Question: which of 9 crystals that contain zinc has a band gap of 2.9 eV, within 0.1 eV? We calculate the band gap with RPBE in SIESTA, one candidate at a time. Structure relaxation was done separately, with PBEsol. Known beforehand, the mean atomic mass of the candidates:

| candidate | mean atomic mass (u) |
|---|---|
| MgZn4Cd3O8 (Cm) | 46.9 |
| Zn2SiSnO6 (R3) | 37.4 |
| ZnAlGa (R-3m) | 54.0 |
| NaZnSb (P4/nmm) | 70.0 |
| MgZn3S4 (P3m1) | 43.6 |
| ZnSnO3 (R32) | 46.4 |
| ZnHgSeS (P3m1) | 94.3 |
| Zn4Cd4Te7Se (P3m1) | 105.2 |
| ZnPt3 (Cu3Au type) | 162.7 |

For crystals that contain zinc, earlier results point one way: a higher mean atomic mass mostly comes with a smaller band gap. The choice of candidate follows this. First candidate: Zn4Cd4Te7Se. Its band gap comes out at 1.2 eV. The result is below the target, so we move to a lower mean atomic mass. MgZn3S4 has 43.6 u and gives 2.8 eV. That settles it. This crystal is the one looked for.